Target: volume per atom of InN (wurtzite) equal to 15.55 Å³, tolerance 0.01 Å³. Variable: strain along [1-100] under uniaxial stress. Method: r2SCAN. Program: VASP 6.6.1. Runs are available only at the following settings: -1.5, 0, +1.5 and +3 %.

First run: setting 0 %, result 15.64 Å³.

The current result is too high. It is known that stretching a crystal usually gives it more volume. Accordingly, −1.5 % is chosen next. Result: 15.55 Å³. This meets the target within the tolerance, which concludes the search.